For Bi2TeO2 (I4/mmm), the aim is a volume per atom of 20.281 Å³, within 0.030 Å³, and the biaxial strain in the (100) plane needed for it is sought through calculations with SCAN+rVV10 in VASP. Runs could be performed at 0, +0.8, +1.6 and +2.4 % and at no other settings.

Starting at 0 %, the value obtained is 20.083 Å³. The value so far was too low. Since stretching a crystal usually gives it more volume, the next run moved to +0.8 %, which gave 20.273 Å³. That result is within the tolerance, and no further runs were needed.